Calculations with PBEsol in Quantum ESPRESSO are used to find the biaxial strain in the (001) plane at which InB3N4 (P-43m) has a shear modulus of 146.29 GPa, to within 0.70 GPa. The choice is limited to -0.75, 0, +0.75 and +1.5 %, because runs were possible only at these settings.

A first run at 0 % results in 150.32 GPa. This is too high, and one run does not show which way to go, so a second run is made at -0.75 %. It gives 152.64 GPa.

The last two runs give a linear estimate of about +1.30 %. The nearest setting to this is +1.5 %, where the result is 144.34 GPa. From a straight line through the last two runs, the target should be reached near +0.97 %. The run at +0.75 %, the nearest available setting, gives 147.68 GPa. The search ended without a match. Between the adjacent settings +0.75 % and +1.5 % the result passes 146.29 GPa, but neither setting is within the tolerance. The best is +0.75 %, with 147.68 GPa, and a straight line between the two points reaches the target at about +1.06 %.